We look for the biaxial strain in the (001) plane that brings the density of Zn5CdSe3S3 (Cm) to 4.844 g/cm³ (tolerance 0.004 g/cm³), calculating with Stillinger-Weber in LAMMPS 22 Jul 2025. Calculations can be done at -1.5, -1, -0.5 and 0 % and at no other setting.

We start at 0 % and get 4.814 g/cm³. So far the result is too low. We know that stretching a crystal usually lowers its density. That points to −0.5 %, which gives 4.843 g/cm³. Close enough to the target of 4.844 g/cm³. The search ends after two runs.